Among 9 crystals that contain nitrogen, I searched for one whose estimated Vickers hardness is 4.5 GPa to within 0.6 GPa. Each candidate was calculated separately with r2SCAN in the unnamed plane-wave code. I start from the formation energy of the candidates, which earlier calculations have already determined. The values are listed below.

```
candidate   structure  formation energy (eV/atom)
Al3PN2           P3m1                     −0.9888
Si3Ge3N8           C2                     −0.6425
AlIn3Sb3N        P3m1                      0.0607
Al3Ga2InN6       P31m                     −1.0120
Si3N4          P6_3/m                     −1.2828
B6AsN5             Cm                     −0.6062
AlIn3P3N         P3m1                     −0.2724
GaAlN2           P3m1                     −1.1358
AlIn3As3N        P3m1                     −0.2114
```

Among crystals that contain nitrogen, earlier results indicate that a higher formation energy usually comes with a lower estimated Vickers hardness. This tells me which candidate to try.

My first calculation was for B6AsN5. It gave 40.2 GPa. To bring the value down, I picked AlIn3As3N, with a higher formation energy (−0.2114 eV/atom), and got 4.7 GPa. This crystal is the one I was looking for.